To find which of 12 crystals of the CsCl type that contain indium reaches an elastic constant C12 of 21.25 GPa (within 4.00 GPa), candidates were run one by one with MACE-MPA-0 in MACE.

Earlier calculations give the mean nearest-neighbour distance for every candidate, as listed below.

```
candidate  mean nearest-neighbour distance (Å)
InPd                                     2.851
InMo                                     2.894
InCu                                     2.848
InSn                                     3.287
InAg                                     3.023
InAu                                     3.019
InRh                                     2.804
InSb                                     3.286
CaIn                                     3.350
AlIn                                     3.052
LiIn                                     2.939
InNi                                     2.726
```

For crystals of the CsCl type that contain indium, earlier results link a larger mean nearest-neighbour distance to a lower elastic constant C12 in most cases. The choice of candidates follows that trend.

1. A first calculation for InSb returns 47.61 GPa.
2. That is too high, so a crystal with a larger mean nearest-neighbour distance is next: CaIn, with a mean nearest-neighbour distance of 3.350 Å. It gives 22.63 GPa.

Since this crystal fits, the search stops after two runs.